### Adjusting the minimum direct gap of RbZnF3 (cubic perovskite) by varying the biaxial strain in the (110) plane

The aim of this experiment is to find the biaxial strain in the (110) plane at which RbZnF3 (cubic perovskite) has a minimum direct gap of 5.932 eV, with a tolerance of 0.020 eV. The runs use r2SCAN in GPAW 26.7.0. The structures used here had been relaxed beforehand with a different method, PBEsol. The possible settings for a run are limited to -1, 0, +1 and +2 %, so the answer has to be found among these values.

We begin at 0 %, which yields 6.227 eV. Since the result is too high and the direction of change is not yet known, a second setting, +1 %, is tested. It gives 6.089 eV.

A straight line through the last two runs reaches the target at about +2.1 %. The nearest available setting is +2 %, which gives 5.945 eV. This value satisfies the tolerance, so the protocol stops at this point.